# CaO (rock salt): setting the lattice parameter a with the share of O replaced by Se

We want to find the share of O replaced by Se at which CaO (rock salt) has a lattice parameter a of 5.71 Å, give or take 0.05 Å. To find it, we run PBEsol calculations in VASP 6.6.1. The available settings are limited to 0, 25, 50, 75 and 100 %.

Starting at 25 %, the result is 5.16 Å. Too low so far. To see which way the value moves, we make a second run at 0 %, which gives 4.78 Å.

A straight line through the last two runs reaches the target at about 61 %. The nearest setting available is 50 %, which gives 5.45 Å. From a straight line through the previous two runs, the estimate is about 69 %. The next run is at 75 %, as near to it as we can get, giving 5.68 Å. This lies within the tolerance around the target of 5.71 Å, and the search stops after four runs.